At which pressure does the lattice parameter c of TaNbTe2SeS (P3m1) reach 25.52 Å, within 0.08 Å? Calculations with r2SCAN+D3(BJ) in VASP answer this. Only the values 0, 2, 4 and 8 GPa can be sampled in the calculations.

The starting point is 0 GPa. It gives 26.65 Å. The value is too high at this point. We moved to 4 GPa, since pressure usually shortens the lattice parameters. The new value is 25.53 Å. This result lies close enough to the target of 25.52 Å. The search stops after two runs.